I searched 12 crystals of space group I-4m2 that contain phosphorus for a basal-plane phonon-limited hole mobility at 300 K of 233 cm²/(V s), allowing 20 cm²/(V s) either way, calculating one candidate at a time with r2SCAN in VASP. The mobility also draws on other calculations: HSE06 bands from VASP, and GGA electron–phonon couplings from Quantum ESPRESSO. Earlier calculations give the band gap for all candidates. I list them below.

| candidate | band gap (eV) |
|---|---|
| Al2BAsP2 | 1.01 |
| AlGa2P3 | 1.91 |
| In3AsP2 | 0.69 |
| AlB2AsP2 | 0.91 |
| Ga2BP3 | 0.91 |
| In2BP3 | 0.56 |
| AlGa2AsP2 | 1.77 |
| Al2BP3 | 1.18 |
| Al2GaP3 | 1.91 |
| Al2InAsP2 | 1.84 |
| Al3As2P | 1.80 |
| Ga3AsP2 | 1.75 |

The choice of candidates follows earlier results for crystals of space group I-4m2 that contain phosphorus: there, those whose band gap is larger mostly have a basal-plane phonon-limited hole mobility at 300 K that is lower.

I started with In2BP3, whose basal-plane phonon-limited hole mobility at 300 K came out as 277 cm²/(V s). The result was above the target, so the next run was In3AsP2, with its larger band gap of 0.69 eV. It gave 224 cm²/(V s). The value is close enough to 233 cm²/(V s), so this crystal is the one I wanted, found after two runs.